Goal: among 15 crystals that contain tellurium, find one with a minimum direct gap of 2.109 eV (tolerance 0.080 eV). Each candidate is calculated separately in FLEUR MaX-R8.1 at the WC level. All calculations start from structures relaxed with PBE.

Listed below is the mean atomic mass of every candidate, known in advance.

| candidate | mean atomic mass (u) |
|---|---|
| ScBiTeO2 (I4mm) | 82.7 |
| GeTe (rock salt) | 100.1 |
| NaLaTeSe (R3m) | 92.1 |
| Zn2TeSe (P-4m2) | 84.3 |
| Cd4Te3Se (P3m1) | 113.9 |
| SnPbTeSe (R3m) | 133.1 |
| MgHgTe2 (P6_3mc) | 120.0 |
| SrPb2TeO6 (Fm-3m) | 72.6 |
| Cd6TeSe2S3 (P31m) | 88.0 |
| ZnBeTeSe (P3m1) | 70.2 |
| MgTe (P6_422) | 76.0 |
| Zn2TeSe (P3m1) | 84.3 |
| LaAgTeS (P2_1/c) | 101.6 |
| CaPb2TeO6 (Fm-3m) | 67.8 |
| Zn2TeSe (R3m) | 84.3 |

Earlier results for crystals that contain tellurium show that those with a higher mean atomic mass mostly have a smaller minimum direct gap. This guides the choice.

1. Starting with MgHgTe2, the minimum direct gap comes out at 0.153 eV.
2. To bring the value up, SrPb2TeO6 is chosen (mean atomic mass 72.6 u, lower). Result: 2.059 eV.

Close enough to 2.109 eV, so this crystal is the answer. Stopped after two runs.